Biaxial strain in the (0001) plane required for a target volume per atom in W2MoS6 (P3m1)

This memo describes a search for the biaxial strain in the (0001) plane at which W2MoS6 (P3m1) has a volume per atom of 18.564 Å³, within 0.080 Å³. Each run is a calculation with rVV10 in the unnamed code. The available settings are limited to -3, -1.5, 0, +1.5 and +3 %, and no runs are possible between or beyond them.

The first run, at -1.5 %, gives 18.154 Å³. The value so far is too low. Since stretching a crystal usually gives it more volume, the next run moves to +1.5 %, which gives 18.932 Å³. From the last two runs, a linear estimate places the target near +0.1 %. The run at 0 %, the nearest available setting, gives 18.542 Å³. This is within the tolerance, so the search ends here after three runs.

All of the runs described above appear in the table below, listed in order of execution.

| strain (%) | volume per atom (Å³) |
|---|---|
| -1.5 | 18.154 |
| 1.5 | 18.932 |
| 0 | 18.542 |